# Finding the share of Al replaced by Ga that sets the lattice parameter c of Al4InN5 (R-3m)

We seek the share of Al replaced by Ga that brings the lattice parameter c of Al4InN5 (R-3m) to 12.5118 Å. The tolerance is 0.0200 Å. Calculations use MACE-MPA-0+D3(BJ) in MACE 0.3.16. Calculations are available only at 0, 37.5, 62.5, 75 and 100 %.

At 100 %, the result is 12.6148 Å. The search began at an end of the available settings. That result exceeds the target. The next candidate is 75 %, on the only side left. It yields 12.5258 Å. The target is reached within the tolerance. In total, two runs were made.